Finding a crystal with a chosen Young's modulus among crystals of two elements

The search looks among 10 crystals of two elements for one with a Young's modulus of 125 GPa, to within 4 GPa. Candidates are calculated one after the other with r2SCAN+D3(BJ) in the unnamed code.

For each candidate, the volume per atom is already known from earlier calculations:

| candidate | structure | volume per atom (Å³) |
|---|---|---|
| Te5Se | C2 | 33.11 |
| ZrTe2 | Pa-3 | 30.09 |
| CdS | wurtzite | 25.01 |
| TiO2 | I4_1/amd | 11.31 |
| NiS2 | P6_3mc | 16.11 |
| NiO2 | P6_3mc | 9.75 |
| ThSe3 | P2_1/m | 29.10 |
| NiSe2 | P6_3mc | 18.50 |
| HgI2 | P4_2/nmc | 40.89 |
| WSe2 | P6_3/mmc | 20.52 |

The choice is guided by a trend seen in earlier results for crystals of two elements: those with a larger volume per atom mostly show a lower Young's modulus.

First, NiS2 is calculated. Its Young's modulus is 73 GPa. The result is below the target. The next candidate, NiO2, has a smaller volume per atom of 9.75 Å³ and gives 126 GPa. This is the crystal the search was looking for, found after two runs.